**Screening crystals of three elements for a target band gap**

In this example we search 15 crystals of three elements for one with a band gap of 2.60 eV, within 0.20 eV. Each candidate's band gap is calculated in turn with HSE06 in VASP. A separate method, r2SCAN, was used to relax the crystal structures before these calculations were run.

The following table gives the mean atomic mass of each candidate. These values are already known.

| candidate | structure | mean atomic mass (u) |
|---|---|---|
| Be2SeS | I-42d | 32.26 |
| TaNbO5 | Cmcm | 50.55 |
| Cu3SbTe4 | C2/m | 102.85 |
| SrZn2As2 | P-3m1 | 73.64 |
| Ga2TeS2 | I4_1md | 66.23 |
| Ga2AsN | Pmn2_1 | 57.09 |
| SrHfO3 | P6_3/mmc | 62.82 |
| MgSnS2 | Pmm2 | 51.78 |
| Ta2Al3Ni | R-3m | 83.59 |
| HfSiO4 | P-6m2 | 45.10 |
| Mg2FeH6 | Fm-3m | 12.28 |
| Ce3HfO8 | P4/mmm | 60.57 |
| InAgSe2 | Pmn2_1 | 95.16 |
| HfSiS4 | I4_1/amd | 55.80 |
| MgCdTe2 | P-4m2 | 97.98 |

We can use earlier results for crystals of three elements here: those with a higher mean atomic mass mostly have a smaller band gap, so this guides the choice.

1. Our first calculation is for Cu3SbTe4, and it gives 0.00 eV.
2. Since the value is too low, we look for a lower mean atomic mass. SrZn2As2 has 73.64 u, and its result is 1.17 eV.
3. Using a linear estimate from the last two results, the target should lie at a mean atomic mass of about 37.94 u. The nearest candidate left is Be2SeS, at 32.26 u, which gives 3.72 eV.
4. The last two results define a straight line that reaches the target at a mean atomic mass of about 50.43 u. TaNbO5, with 50.55 u, is the closest of the remaining crystals, and it gives 2.63 eV.

The result is near enough to 2.60 eV, and this crystal is the one we wanted.